The following runs, performed with r2SCAN50 in the unnamed plane-wave code, seek the volume per atom that brings the band gap of InP (zinc blende) to 3.53 eV, with a tolerance of 0.03 eV. Calculations are available only at the following settings: 24.16, 25.167, 25.67, 25.771 and 26.173 Å³.

The initial setting is 25.67 Å³, and the corresponding result is 3.67 eV.

Being too high, this value calls for a second run, since the direction cannot be inferred from one point. At 24.16 Å³ the result is 4.09 eV.

A straight line through the last two runs reaches the target at about 26.17 Å³. The nearest available setting is 26.173 Å³, which gives 3.53 eV.

This is close enough to the target of 3.53 eV to satisfy the tolerance. The search therefore ends, having required three runs.